Calculations with EAM in LAMMPS, carried out for one candidate at a time, are used to find which of 16 crystals of space group R3m has a Young's modulus of 148.71 GPa within 5.00 GPa. The table below lists the volume per atom of each candidate, taken from earlier calculations.

| candidate | volume per atom (Å³) |
|---|---|
| CoNi2Pd | 12.15 |
| Ti2Al2Cu | 16.39 |
| TiAl2Cu | 15.92 |
| Fe4CoNiPt2 | 11.66 |
| AlCoCu2 | 12.79 |
| CoCu2Pt2 | 12.58 |
| Al2CoAg | 15.33 |
| Co2Cu4Pt | 12.03 |
| Al3Cu3Ag | 14.88 |
| Co3Cu2Pt3 | 12.81 |
| CoNi2Cu | 11.17 |
| Cu2AgPt | 13.85 |
| CoNi4Pd8Pt3 | 13.81 |
| Ta2Co9Mo | 12.20 |
| CoCuAg2 | 14.57 |
| Co2NiPt | 12.00 |

The choice of candidates rests on a trend seen in earlier results for crystals of space group R3m, where a larger volume per atom mostly comes with a lower Young's modulus.

For the first candidate, Al3Cu3Ag, the calculation gives 82.28 GPa. This is too low, so a crystal with a smaller volume per atom is taken next: Ta2Co9Mo, whose volume per atom is 12.20 Å³. It gives 152.08 GPa. The result matches the target of 148.71 GPa within the tolerance, so this is the crystal that was looked for.